The task was to set the pressure so that TaO2F (P4_2/mmc) had a minimum direct gap of 4.434 eV, within 0.004 eV. Calculations with HSE06@PBE in GPAW answered it. We did not relax the structures here. That had been done earlier with PBE. The answer had to come from runs at 0, 1.5, 3, 4.5 and 6 GPa. Those were the only settings allowed.

First we tried 0 GPa. That gave 4.351 eV. The first run sat at the edge of the available settings, and its value came out too low. That left one side to search. 3 GPa came next and gave 4.394 eV. The linear estimate from the last two runs was about 5.8 GPa. The nearest setting we could use was 6 GPa. There the value was 4.432 eV. The result was close enough to the target of 4.434 eV. The search ended after three runs.